**Search among crystals of space group P4/mmm for a target Young's modulus**

Task: find which of 9 crystals of space group P4/mmm had a Young's modulus of 193.05 GPa, within 5.00 GPa. The Young's modulus was calculated with SevenNet-l3i5 in SevenNet, one candidate at a time.

Known from previous calculations, the mean nearest-neighbour distance of the candidates was as follows.

```
candidate,mean nearest-neighbour distance (Å)
CsLiTa2O6,2.1874
YCd4PO4,2.3480
Sr2NbPO6,2.0846
SrCaSn2O6,2.2083
YCd4AsO4,2.3453
YCd4SbO4,2.3580
RbLaHf2S6,2.6727
MgInHC,2.1536
SrCaRu2O6,2.1325
```

Previous results for crystals of space group P4/mmm had shown that the Young's modulus was mostly lower where the mean nearest-neighbour distance was larger. This was used to pick candidates.

The first crystal calculated was YCd4AsO4, with a result of 77.05 GPa.

Too low, so a crystal with a smaller mean nearest-neighbour distance was taken next: Sr2NbPO6 (mean nearest-neighbour distance 2.0846 Å). It gave 192.83 GPa.

That matched the target of 193.05 GPa within the tolerance, and the search among crystals stopped here.